### The band gap of MoS2 (P6_3/mmc) as a function of number of layers

The question is at which number of layers the band gap of MoS2 (P6_3/mmc) reaches 0.94 eV, within 0.03 eV. Calculations with PBEsol+SOC in GPAW answer it. The crystal structures had been relaxed beforehand with PBE+D3(BJ). Calculations are available only at 1, 2, 3 and 4 layers, so the answer must be chosen from these settings.

The search begins at 1 layer with a value of 1.68 eV. A value above the target at the extreme first setting leaves only the settings on one side. Of these, 2 layers comes next and yields 1.16 eV. The change was in the right direction yet fell short, and 4 layers is tried next, with 0.86 eV as the result. Since the runs at 2 layers and 4 layers bracket the target, 3 layers is tried next and gives 0.94 eV. With this result inside the tolerance, the search stops.